### Effect of thickness of a film with (11-20) faces on the density of states near the Fermi level of Ir (hcp)

The aim is the thickness of a film with (11-20) faces giving Ir (hcp) a density of states near the Fermi level of 1.64 states/eV per atom, within 0.01 states/eV per atom, found by PBE calculations in GPAW 26.7.0. Values exist only at 4.1, 5.5, 6.9 and 8.3 Å, with no intermediate settings.

Initially, at 4.1 Å, the value is 1.74 states/eV per atom. With the first run at the end of the range already too high, the remaining candidates lie on one side. Of these, 5.5 Å comes next and gives 1.67 states/eV per atom. The last step went the right way but not far enough, so 6.9 Å is next, giving 1.64 states/eV per atom. The result matches the target of 1.64 states/eV per atom within the tolerance, so the search ends after three runs.